# Finding the biaxial strain in the (111) plane that gives MnCo (CsCl type) a chosen density

Which biaxial strain in the (111) plane gives MnCo (CsCl type) a density of 8.942 g/cm³, within 0.030 g/cm³? To find out, we calculate the density with LDA in CP2K at several settings. We can carry out runs at -3, -1.5, 0, +1.5 and +3 % and at no other settings.

The first run, at +1.5 %, gives 8.610 g/cm³.

So far the value is too low. Physics gives a clear hint here: stretching a crystal usually lowers its density. Following that hint, we move to -1.5 % and obtain 8.961 g/cm³.

This meets the tolerance, and no further runs are needed.

For exactly 8.942 g/cm³, interpolation between the runs suggests a setting of about -1.34 %.